# Finding the pressure that gives SrTi2PbO6 (P4/mmm) a chosen band gap

At which pressure does the band gap of SrTi2PbO6 (P4/mmm) reach 1.75 eV, within 0.01 eV? Calculations with r2SCAN in VASP answer this. Calculations are available only at 0, 5, 10 and 20 GPa.

A first calculation at 0 GPa yields 1.90 eV. A result that is too high at an extreme setting leaves settings on one side only. The search therefore continued with 10 GPa. This run gave 1.82 eV.

A linear estimate from the last two runs puts the target near 18.8 GPa. The closest setting is 20 GPa, which gives 1.74 eV. This is within the tolerance, and the search ended.